We sought the pressure at which WSiO5 (I4mm) had a lattice parameter c of 8.13 Å, within 0.04 Å, and answered the question with PBEsol in SIESTA. No settings other than 0, 5, 10, 15 and 20 GPa could be used for the runs.

Starting at 0 GPa, the calculation gave 8.53 Å. Because pressure usually shortens the lattice parameters, and the value up to this point was too high, 10 GPa was taken as the next setting. It yielded 8.15 Å. It fell within the tolerance, so the search stopped at this point.